We have 15 films with (001) faces and want the one whose ionisation energy is 5.9 eV, give or take 0.1 eV. Each candidate is calculated separately with HSE06 in VASP 6.6.1. Before these calculations, the structures had been relaxed with a different method, PBEsol. Earlier calculations give the following band gaps for the candidates:

| candidate | crystal structure | film | band gap (eV) |
|---|---|---|---|
| SiGeN2O(001) | P2_1 | 9.6 Å | 4.160 |
| ScAlSi2O7(001) | – | 9 Å, Sc at the surface | 3.196 |
| Zr3S2O4(001) | – | 8 Å, S at the surface | 2.454 |
| CdSb(001) | Pbca | 8.5 Å | 1.165 |
| PbTe(001) | rock salt | 19.3 Å | 1.405 |
| BiAsO4(001) | I4_1/a | 5.8 Å | 4.010 |
| TiGeO4(001) | P-42_1m | 17.6 Å | 3.273 |
| Ge3Sn3Se4O8(001) | – | 8 Å, Se at the surface | 0.764 |
| La2O3(001) | P-3m1 | 12.1 Å | 5.336 |
| SnS2(001) | Fd-3m | 5.2 Å | 2.301 |
| CsRbCl2(001) | – | 14 Å, Rb at the surface | 5.876 |
| SiGe2Cl(001) | – | 10 Å, H-capped, Cl at the surface | 1.467 |
| Rb2CaH3F(001) | – | 15 Å, F at the surface | 3.721 |
| AlInSi2O7(001) | – | 9 Å, In at the surface | 3.532 |
| PbSe(001) | rock salt | 18.5 Å | 1.144 |

Earlier results for films with (001) faces show that those with a larger band gap mostly have a higher ionisation energy. That is a useful guide when choosing the next candidate.

1. The calculation for Zr3S2O4(001), the first candidate, gives 7.3 eV.
2. That is too high, so the next candidate should have a smaller band gap: Ge3Sn3Se4O8(001), with 0.764 eV. It gives 5.9 eV.

So this crystal is the one, found after two runs.